**Searching among films that contain indium for a crystal with a prescribed ionisation energy**

The aim of this numerical experiment is to find, among 8 films that contain indium, one whose ionisation energy is 5.11 eV within 0.06 eV. The ionisation energy is calculated with PBE in SIESTA, one candidate at a time. The geometries entering the calculations had been obtained earlier by relaxation with PBEsol.

Earlier calculations provide the band gap for every candidate, and these values are collected in the table below.

\begin{tabular}{lrrr}
\hline
candidate & crystal structure & film & band gap (eV) \\
\hline
AlGaIn2As4(010) & Cm & 8.3 Å & 1.16 \\
YScInN3(001) & – & 10 Å, Y at the surface & 0.63 \\
GaInBi2(11-20) & P3m1 & 6.9 Å & 0.30 \\
In2SbAs(11-20) & R3m & 4.5 Å & 1.42 \\
Ga3InAs4(010) & Cm & 8.2 Å & 1.49 \\
AlGaIn3As5(11-20) & R3m & 4.2 Å & 1.71 \\
ScInN2(11-20) & R-3m & 8.1 Å & 0.00 \\
MgGaInO4(11-20) & R3m & 6.7 Å & 1.86 \\
\hline
\end{tabular}

Earlier results for films that contain indium show that those with a larger band gap mostly also have a higher ionisation energy, and this guides the choice of the next candidate.

As the first candidate we take MgGaInO4(11-20). Its ionisation energy comes out at 5.94 eV.

This is too high, so the next candidate should have a smaller band gap. We choose In2SbAs(11-20), whose band gap is 1.42 eV, and obtain 4.82 eV.

The straight line through the last two results hits the target near 1.53 eV in band gap. Of the crystals left, Ga3InAs4(010) is nearest, with 1.49 eV. It comes out at 5.08 eV.

This crystal thus meets the target within the tolerance, which concludes the search after three runs.